The search looks among 15 phosphorus-doped crystals for one with a change in volume per atom of 6.47 %, to within 0.30 %. Candidates are calculated one after the other with r2SCAN in the unnamed code.

The table below lists the distance to the site's neighbours of every candidate, taken from earlier calculations.

```
candidate    crystal structure                     defect  mean distance to neighbours (Å)
InN                zinc blende  P-doped, cell of 32 atoms                            2.451
Mn3SnC                   Pm-3m  P-doped, cell of 40 atoms                            2.262
Hf5TaCN5                  P3m1  P-doped, cell of 48 atoms                            2.408
MgV2O6                    Amm2  P-doped, cell of 36 atoms                            2.146
Ca3SiO                    Imma  P-doped, cell of 30 atoms                            2.598
CdHgTeS                  P-4m2  P-doped, cell of 32 atoms                            2.493
Ge2BiSbTe5                  Cm  P-doped, cell of 36 atoms                            2.820
Ca2Ga2O5                  Ima2  P-doped, cell of 36 atoms                            2.322
GeSn                      Imm2  P-doped, cell of 30 atoms                            2.563
AlGaO3                      Cc  P-doped, cell of 40 atoms                            2.270
Sr2Ca2BiSbO               I4mm  P-doped, cell of 35 atoms                            3.260
SrBi2O6                  P-31m  P-doped, cell of 27 atoms                            2.151
ZnWO4                     P2/c  P-doped, cell of 24 atoms                            2.252
Zr2Ta5C7                  R-3m  P-doped, cell of 42 atoms                            2.467
HfO2                      Pbca  P-doped, cell of 48 atoms                            2.471
```

For phosphorus-doped crystals, earlier results suggest that the change in volume per atom is mostly smaller where the distance to the site's neighbours is larger. The choice of candidates follows this trend.

Starting with P-doped AlGaO3, the change in volume per atom comes out at 2.41 %. To bring the value up, a crystal with a smaller distance to the site's neighbours is chosen: P-doped SrBi2O6, at 2.151 Å. It gives 6.42 %. With this result the target is met, and the search among the crystals is complete.